### Matching a required mean nearest-neighbour distance within crystals that contain aluminium

The task in this entry is to find, among 12 crystals that contain aluminium, one whose mean nearest-neighbour distance is 1.9775 Å within 0.0300 Å. Each candidate is calculated separately with PBE in Quantum ESPRESSO 7.5. The mean atomic mass of each candidate is already known and is listed below.

| candidate | structure | mean atomic mass (u) |
|---|---|---|
| Sc5AlN6 | P31m | 27.98 |
| ScAlBi2O6 | P4/mmm | 58.59 |
| Al4Ni3Rh | Im-3m | 48.36 |
| Al2BAsN4 | Pm | 24.47 |
| AlBO3 | R-3c | 17.16 |
| Sc2AlGa3In2O12 | R3 | 37.38 |
| AlFeO3 | R-3 | 26.16 |
| GaAlN2 | P-4m2 | 31.18 |
| AlIn3As2P2 | Pm | 72.90 |
| InAlN2 | Cm | 42.45 |
| AlCuAgPt | F-43m | 98.37 |
| AlAu2PbO4 | P-6m2 | 86.51 |

I choose candidates with the help of earlier results for crystals that contain aluminium: in these, the mean atomic mass and the mean nearest-neighbour distance mostly rise together, so a higher mean atomic mass points to a larger mean nearest-neighbour distance.

The first candidate is ScAlBi2O6, and its mean nearest-neighbour distance comes out as 2.0798 Å.

Since the result lies above the target, I choose a candidate with a lower mean atomic mass. It is Al4Ni3Rh (48.36 u), and the result is 2.5379 Å.

Contrary to the rule of thumb, Al4Ni3Rh lands further from the target. The mean atomic mass evidently does not decide everything, and the search goes on. To bring the value down I take AlBO3, whose mean atomic mass of 17.16 u is lower. It yields 1.4982 Å.

A straight line through the last two results puts the target at a mean atomic mass of about 31.54 u. Of the candidates left, GaAlN2 comes nearest with 31.18 u, and it gives 1.9236 Å.

From the last two results, a straight line points to a mean atomic mass of about 32.96 u. I take Sc2AlGa3In2O12, whose mean atomic mass of 37.38 u is the closest remaining, and get 1.9761 Å.

The search is complete after five runs, since this is the crystal sought.